Which of the crystals that contain molybdenum has the wanted formation energy

Target: a formation energy of -0.99 eV/atom, give or take 0.04 eV/atom. Candidates: 14 crystals that contain molybdenum. Method: PBEsol in the unnamed code, one crystal per run.

Earlier calculations give the mean nearest-neighbour distance for each candidate, as follows.

```json
[
  {"candidate": "Ta2MoN3", "structure": "P-6", "mean nearest-neighbour distance (Å)": 2.060},
  {"candidate": "CsLiMoO4", "structure": "F-43m", "mean nearest-neighbour distance (Å)": 2.027},
  {"candidate": "TaWMoP3", "structure": "P-6", "mean nearest-neighbour distance (Å)": 2.457},
  {"candidate": "NbCo6Mo", "structure": "P4/mmm", "mean nearest-neighbour distance (Å)": 2.507},
  {"candidate": "ZrNb2Co7Mo3", "structure": "R3m", "mean nearest-neighbour distance (Å)": 2.478},
  {"candidate": "TiMo2N", "structure": "P4/nmm", "mean nearest-neighbour distance (Å)": 2.184},
  {"candidate": "TiNb2Co7Mo3", "structure": "R3m", "mean nearest-neighbour distance (Å)": 2.457},
  {"candidate": "Ti2VMoSi4", "structure": "Pmm2", "mean nearest-neighbour distance (Å)": 2.559},
  {"candidate": "Nb2Mo3", "structure": "R-3m", "mean nearest-neighbour distance (Å)": 2.728},
  {"candidate": "Zr2MoN", "structure": "P6_3/mmc", "mean nearest-neighbour distance (Å)": 2.422},
  {"candidate": "Co3Ni3Mo2", "structure": "Pmmm", "mean nearest-neighbour distance (Å)": 2.487},
  {"candidate": "Zr3Mo2", "structure": "R-3m", "mean nearest-neighbour distance (Å)": 2.738},
  {"candidate": "AgIrWMo", "structure": "Pmm2", "mean nearest-neighbour distance (Å)": 2.747},
  {"candidate": "Ta2MoN3", "structure": "P-6m2", "mean nearest-neighbour distance (Å)": 2.196}
]
```

In earlier results for crystals that contain molybdenum, mean nearest-neighbour distance and formation energy mostly rise together: a larger mean nearest-neighbour distance, a higher formation energy. That tells us where to look. The first run, for TiMo2N, gives -0.87 eV/atom. Too high, so we go to a smaller mean nearest-neighbour distance: Ta2MoN3 (P-6) (2.060 Å), which gives -0.97 eV/atom. This crystal meets the condition, and the search ends here.